ZnCdO2 (P3m1): locating a target strain normal to the plane as a function of biaxial strain in the (0001) plane

The biaxial strain in the (0001) plane at which the strain normal to the plane of ZnCdO2 (P3m1) reaches 2.4 %, within 0.2 %, is determined from PBEsol calculations performed with VASP 6.6.1. No settings other than -2.4, -1.2, +1.2 and +2.4 % were available for the calculations.

An initial run at +2.4 % yields -2.5 %. Because a crystal that is stretched in a plane usually gets thinner across it and the current value was too low, +1.2 % was chosen for the next run, giving -1.2 %. From a straight line through the two most recent results, the target is expected at about -2.1 %. At -2.4 %, the nearest available setting, 2.3 % is obtained. The result falls within the tolerance, and the search was terminated at this point.